**How the pressure was adjusted to set the volume per atom of Ge4Te3Se (C2/m)**

Our goal was a volume per atom of 23.7 Å³, within 0.1 Å³, for Ge4Te3Se (C2/m). The question was which pressure gave this, and we found out by calculation with r2SCAN in GPAW. We could only run calculations at 0, 2, 4 and 8 GPa, so we limited the search to these settings.

At 0 GPa, the first calculation gave 25.3 Å³. At this point the value was too high. We knew that pressure lowers the volume per atom, so we chose 4 GPa as the next setting, on the side that this pointed to. It gave 23.7 Å³. The value lay within the tolerance, and the search was complete after two runs.